We want to find the biaxial strain in the (10-10) plane that brings the volume per atom of TaNbC2 (P-6m2) to 11.45 Å³, with a tolerance of 0.02 Å³, using PBEsol calculations in GPAW. Runs are available only at 0, +0.75, +1.5 and +2.25 %, and no intermediate settings may be used.

The first run, at 0 %, gives 11.32 Å³. At this stage the value is too low. It is known that stretching a crystal usually gives it more volume, and so the setting +0.75 % should bring the value closer to the target. The run gives 11.44 Å³. The result is within the tolerance of the target, so we stop here, having made two runs.